The target was a formation energy of −0.6126 eV/atom, within 0.1000 eV/atom. The candidates were 15 crystals of four elements. I calculated one at a time, with PBE in CP2K.

From earlier calculations, the candidates have the following mean nearest-neighbour distances.

\begin{tabular}{lr}
\hline
candidate & mean nearest-neighbour distance (Å) \\
\hline
LaScAl2O6 (P4/mmm) & 1.9996 \\
Ta2PtWSi4 (Pm) & 2.5012 \\
Sr2TiNbO6 (I4/m) & 2.1475 \\
Sr2ZrSnO6 (I4/m) & 2.2079 \\
Ti3CoPd2Ge3 (Amm2) & 2.5011 \\
Ti2NbVSi4 (Pmm2) & 2.5679 \\
Si4GeSnP8 (Pm) & 2.2964 \\
K2TaNbO6 (C2) & 2.1067 \\
AlGaSbAs (P3m1) & 2.5516 \\
Ti2Ta2CN (Cmm2) & 2.1082 \\
TiNiSiGe (Pm) & 2.4405 \\
Ca2TiSnO6 (I4/m) & 2.0778 \\
Ti2Ta2CN (Cmmm) & 2.1029 \\
ZrPd3Si3Ge (Pm) & 2.5292 \\
AlAgSeS (Cc) & 2.3869 \\
\hline
\end{tabular}

Earlier results help here. For crystals of four elements, those with a larger mean nearest-neighbour distance mostly show a higher formation energy. So the mean nearest-neighbour distance guides the search. The first run was for Sr2ZrSnO6. It gave a formation energy of −2.7058 eV/atom. The value was too low, so the next candidate needed a larger mean nearest-neighbour distance. Ti2NbVSi4 has 2.5679 Å. Its result was −0.3958 eV/atom. Drawing a straight line through the last two points gives a mean nearest-neighbour distance of roughly 2.5341 Å. ZrPd3Si3Ge, at 2.5292 Å, is the nearest one left. It gave −0.4130 eV/atom. The result was above the target. So I went to a smaller mean nearest-neighbour distance and chose Ta2PtWSi4 (2.5012 Å). That gave −0.2133 eV/atom. The result for Ta2PtWSi4 moved away from the target, against the rule of thumb. So mean nearest-neighbour distance isn't all that counts. I carried on with the search. Since the value is above the target, we try TiNiSiGe, with a smaller mean nearest-neighbour distance of 2.4405 Å. This gives −0.3702 eV/atom. A straight line through the last two results puts the target at a mean nearest-neighbour distance of about 2.3467 Å. Of those left, AlAgSeS comes nearest, at 2.3869 Å. It gave −0.7054 eV/atom. This one fits, so I stopped here.